## The band gap across crystals that contain magnesium: finding a match

Here the question is which crystal among 15 crystals that contain magnesium reaches a band gap of 2.80 eV, within 0.30 eV. We calculate the band gap candidate by candidate with HSE06+D3(BJ) in VASP 6.6.1. The crystal structures used here had been relaxed beforehand with PBEsol. The following table shows the known mean atomic mass of all candidates.

```
candidate   structure  mean atomic mass (u)
MgF2           rutile                 20.77
Mg3ZnO4        P4/mmm                 25.29
Mg3ZnO4          R-3m                 25.29
MgZnAl4O8       F-43m                 23.26
MgGeCS           Pmm2                 35.25
MgTe         wurtzite                 75.95
MgCdHg3Te5       Imm2                137.65
MgAl2O4        spinel                 20.32
LiMgAs         P4/nmm                 35.39
MgCdHg3Se5       Imm2                113.33
MgZnCd2O4        Amm2                 47.31
MgCdGe2P4         I-4                 50.73
SrMg2N2         P-3m1                 32.85
MgSnN2           P3m1                 42.76
MgGeP2          I-42d                 39.72
```

For crystals that contain magnesium, earlier results suggest that a higher mean atomic mass mostly goes with a smaller band gap. This trend helps us decide which candidate to try next. The first candidate is MgCdGe2P4, and the calculation gives 2.17 eV. That falls short of the target, so we move to MgGeP2, which has a lower mean atomic mass of 39.72 u. The calculation gives 2.08 eV. The rule of thumb fails for MgGeP2, whose result lies further from the target than before. The mean atomic mass alone does not settle the matter, and we carry on. Because the value is below the target, we look for a lower mean atomic mass and take SrMg2N2 (32.85 u). Its result is 2.96 eV. This matches the target of 2.80 eV, so the search stops after three runs.